Which of 14 crystals of space group P4/mbm has an elastic constant C44 of 66 GPa, within 6 GPa? The elastic constant C44 is calculated with PET-OMat-S in UPET 0.3.1, one candidate at a time. Earlier calculations give the volume per atom of each candidate:

```
candidate,volume per atom (Å³)
Li3Ge2,16.975
Y2TiGe2,21.862
Hf3Ga2,19.394
Ti2RuSi2,14.697
Li2Sc2Sn,20.180
Lu2AgGe2,20.681
Hf2TaSi2,17.291
TiTa2Si2,15.591
Ti2PtSi2,14.898
Ti2CrB2,10.716
TaNb2B2,12.826
Pr2SnPb2,31.533
Gd2AgGe2,22.549
La2Ni2Sn,22.524
```

Earlier results for crystals of space group P4/mbm suggest that a larger volume per atom usually comes with a lower elastic constant C44. The search uses this.

1. Starting with Ti2PtSi2 gives 101 GPa.
2. The last result is too high. A larger volume per atom points to Hf2TaSi2 (17.291 Å³), which gives 123 GPa.
3. Contrary to the guide, Hf2TaSi2 moves the result away from the target. Other factors besides the volume per atom matter here. The search continues. Since the value is too high, Gd2AgGe2 is tried next for its larger volume per atom of 22.549 Å³. It gives 58 GPa.
4. A linear estimate from the last two results gives a volume per atom of about 21.902 Å³. The closest remaining candidate is Y2TiGe2, with 21.862 Å³. It gives 72 GPa.

The result lies within the tolerance, so this is the crystal being sought.